## Selecting from crystals of two elements by minimum direct gap

The question is which of 10 crystals of two elements comes within 0.3 eV of a minimum direct gap of 7.1 eV. Calculations with B3LYP in Quantum ESPRESSO check one candidate at a time. A prior relaxation with r2SCAN supplies the structures used here.

The table gives the known mean atomic mass of each candidate.

| candidate | structure | mean atomic mass (u) |
|---|---|---|
| CaCl2 | rutile | 37 |
| V2O5 | Pmmn | 26 |
| LiF | wurtzite | 13 |
| TiO2 | Pbca | 27 |
| LiF | CsCl type | 13 |
| SrO | rock salt | 52 |
| HfO2 | Pca2_1 | 70 |
| MgO | rock salt | 20 |
| Mg2C | antifluorite | 20 |
| LiF | zinc blende | 13 |

The choice follows a trend seen in earlier results for crystals of two elements. Those with a higher mean atomic mass mostly have a smaller minimum direct gap.

The first candidate is SrO, with a minimum direct gap of 5.3 eV.

That is too low, so the next candidate has a lower mean atomic mass: CaCl2, at 37 u. It gives 7.2 eV.

This is the crystal sought. The search takes two runs in all.